The question is at which biaxial strain in its plane the band gap of PtO2 (single layer) comes to 1.857 eV, within 0.020 eV. The runs use PBEsol in Quantum ESPRESSO 7.5. Calculations can be done at -1.6, -0.8, 0, +0.8 and +1.6 % and at no other setting.

The search starts at 0 %. The result is 1.707 eV. The value is too low. One run does not show the direction. A second run at -0.8 % gives 1.782 eV. A linear estimate from the last two runs gives about -1.60 %. The run is made at -1.6 %, the nearest setting. Result: 1.854 eV. This lies within the tolerance. The search is complete after three runs.

The runs are collected in the table below. The order is that of execution.

\begin{tabular}{lr}
\hline
strain (\%) & band gap (eV) \\
\hline
0 & 1.707 \\
-0.8 & 1.782 \\
-1.6 & 1.854 \\
\hline
\end{tabular}